### Target minimum direct gap: a search through crystals of space group P3m1 that contain sulfur

The question was which of 13 crystals of space group P3m1 that contain sulfur came to a minimum direct gap of 2.568 eV, within 0.050 eV. Candidates were calculated one after the other with PBE0@PBE in GPAW. Before these runs, the structures had been relaxed using r2SCAN+D3(BJ). The mean atomic mass of each candidate was already known:

| candidate | mean atomic mass (u) |
|---|---|
| GaIn3Te2S2 | 91.7 |
| Sn4SeS7 | 64.9 |
| W2MoS6 | 72.9 |
| HfPtSe2S2 | 99.3 |
| Hf4SeS7 | 84.8 |
| GeSnSe3S | 76.7 |
| Pt2SnSe3S3 | 93.6 |
| WMo3Se4S4 | 76.3 |
| HfSn2SeS5 | 72.8 |
| HfSnSe2S2 | 86.5 |
| Al4Se3S | 47.1 |
| W2TeSeS2 | 106.4 |
| ZrSn2SeS5 | 63.1 |

Earlier results for crystals of space group P3m1 that contain sulfur showed that those with a higher mean atomic mass mostly had a smaller minimum direct gap. This guided the choice of candidates.

1. First candidate: Hf4SeS7. Its minimum direct gap came out as 3.022 eV.
2. Above target, so the search went to HfPtSe2S2, whose mean atomic mass of 99.3 u is higher. Result: 2.736 eV.
3. Too high, so a crystal with a higher mean atomic mass was taken next: W2TeSeS2 (mean atomic mass 106.4 u). It gave 2.541 eV.

Its result lay within the tolerance, so this was the crystal looked for. The search ended after three runs.